The aim was to find the biaxial strain in the (001) plane at which the volume per atom of Ti3Nb2N5 (Immm) reached 10.140 Å³, within 0.020 Å³. This was answered with r2SCAN calculations in VASP. Only the settings -1, 0, +1 and +2 % were available for the runs.

The run at 0 % came first and gave 10.023 Å³.

Because stretching a crystal usually gives it more volume and the value so far was too low, the setting +1 % was tried next. It gave 10.143 Å³.

This was close enough to 10.140 Å³, and the search was closed after two runs.

Interpolated between the runs, exactly 10.140 Å³ would have been reached at about +0.97 %.